The aim here is to find the biaxial strain in the (11-20) plane at which Zn3CdHgS5 (R3m) has a mean nearest-neighbour distance of 2.340 Å, give or take 0.001 Å, using calculations with LDA in CP2K 2026.2. The calculations can only be run at a fixed set of settings, however: -2.25, -1.5, -0.75 and 0 %.

We begin at 0 %, which yields 2.352 Å. So far the value is too high. Since stretching a crystal usually moves its atoms apart, the next setting to try is -0.75 %, which gives 2.344 Å. We are heading the right way but have not gone far enough, so -2.25 % comes next. It gives 2.331 Å. A linear estimate from the last two runs points to roughly -1.21 %, so the next run is at -1.5 %, the nearest available, giving 2.338 Å. No setting meets the target of 2.340 Å. It lies between the values for the adjacent settings -1.5 % and -0.75 %, and both fall outside the tolerance. -1.5 % comes closest, with 2.338 Å. A simple linear interpolation puts the crossing point at around -1.25 %.

For reference, all the runs are gathered in the table that follows, in the order they were made.

| strain (%) | mean nearest-neighbour distance (Å) |
|---|---|
| 0 | 2.352 |
| -0.75 | 2.344 |
| -2.25 | 2.331 |
| -1.5 | 2.338 |